Our question: at what thickness of a film with (11-20) faces does the ionisation energy of GaInSb2 (P3m1) reach 4.74 eV, within 0.02 eV? We answer it with PBE calculations in GPAW 26.7.0. All structures had already been relaxed with PBEsol. The calculations here used those structures. Runs are possible at 4.5, 6.7, 8.9 and 11.1 Å, and at no other setting.

Our starting point is 4.5 Å. There the value is 4.85 eV. We started at the extreme setting. The value was too high. So we can only move in one direction, and 8.9 Å comes next. It gives 4.60 eV. We have the target trapped between 4.5 Å and 8.9 Å. The next run goes in the middle ground, at 6.7 Å. It returns 4.73 eV. This is close enough to the target of 4.74 eV. We stop here.